MgZnO2 (Pmc2_1): finding the strain along [100] under uniaxial stress that gives a chosen uniaxial stress

For MgZnO2 (Pmc2_1), the uniaxial stress depends on the strain along [100] under uniaxial stress. Runs with PET-OMat-S+D3(BJ) in UPET are used to find where it equals -1.23 GPa, within 0.20 GPa. Calculations can be run only at the settings -2, -1, +1 and +2 %.

A first calculation at +1 % gives 1.12 GPa. The value so far is too high. It is known that more stretching needs more tensile stress. The next setting is therefore -2 %, on the side this points to. It gives -2.72 GPa.

The last two runs define a straight line. It meets the target at roughly -0.8 %, so the next run is at -1 %. The value is -1.31 GPa. This meets the target of -1.23 GPa within the tolerance. The search stops after three runs.